# Tuning the electronic permittivity of BeSe (zinc blende) by share of Se replaced by S

At which share of Se replaced by S does BeSe (zinc blende) reach an electronic permittivity of 5.672, within 0.040? We answer this with PBE calculations in VASP. Any run has to use one of 0, 25, 50, 75 and 100 %.

First, at 100 %: 5.261. Because the first run already sat at one end of the range and came out too low, the search can only move to one side. With 50 %, the result is 5.650. This lies within the tolerance of the target, so the search ends after two runs.